## Finding the pressure that gives TiCu2PbO4 (I-4m2) a chosen lattice parameter a

Let's find the pressure at which the lattice parameter a of TiCu2PbO4 (I-4m2) hits 4.070 Å, within 0.002 Å. We use UPET with PET-OMat-S for each run. The list of possible settings is short: 0, 5, 10 and 20 GPa. Nothing outside that list can be run.

First we try 0 GPa. The result is 4.120 Å. The result is too high. It helps to recall that pressure usually shortens the lattice parameters. Following that, we try 10 GPa, which gives 4.087 Å. A straight line through the last two runs reaches the target at about 15.2 GPa. The nearest setting we can use is 20 GPa, and it gives 4.070 Å. That is within the tolerance of the target, so the search ends here.

To keep track, this is the full list of runs, in the order they were done.

| pressure (GPa) | a (Å) |
|---|---|
| 0 | 4.120 |
| 10 | 4.087 |
| 20 | 4.070 |